For WSe2 (P6_3/mmc), we look for the biaxial strain in the plane normal to [001] at which the pressure comes to -2.70 GPa, allowing a deviation of 0.20 GPa. Each run uses PBE+D3(BJ) in the unnamed plane-wave code. Calculations are available only at the following settings: +0.6, +1.2, +1.8, +2.4 and +3 %.

We begin at +2.4 % and obtain -3.42 GPa. Physics tells us that stretching a crystal lowers the pressure in it. With the current value too low, the search moves to +1.2 %, which gives -1.79 GPa. From a linear estimate based on the last two results, the target lies near +1.87 %. At +1.8 %, the closest setting, the result is -2.62 GPa. With this result inside the tolerance, the search ends after three runs.